Calculations with PBE in Quantum ESPRESSO are used to find the thickness of a film with (001) faces at which the band gap of Na4SnS4 (P-42_1c) comes to 2.11 eV, allowing a deviation of 0.01 eV. Calculations can be performed only at the following settings: 3.5, 7, 10.5 and 14 Å.

A first calculation at 7 Å yields 2.06 eV. This is too low. Since a single run does not show in which direction to proceed, a second run is made at 3.5 Å. It gives 2.11 eV. It agrees with the target of 2.11 eV within the tolerance, which concludes the search.